### Finding the biaxial strain in the (0001) plane that gives Ta2W3C2N3 (P3m1) the wanted mean nearest-neighbour distance

Using PET-OMAD-S in UPET, we look for the biaxial strain in the (0001) plane at which the mean nearest-neighbour distance of Ta2W3C2N3 (P3m1) equals 2.193 Å to within 0.001 Å. Keep in mind that calculations are available only at -0.5, 0, +0.5 and +1 %, so the answer has to be one of these settings.

A first run at 0 % gives 2.184 Å. So far the result is too low. Recall that stretching a crystal usually moves its atoms apart. Following that, we try +1 % next and obtain 2.192 Å. That is within the tolerance, which ends the search after two runs.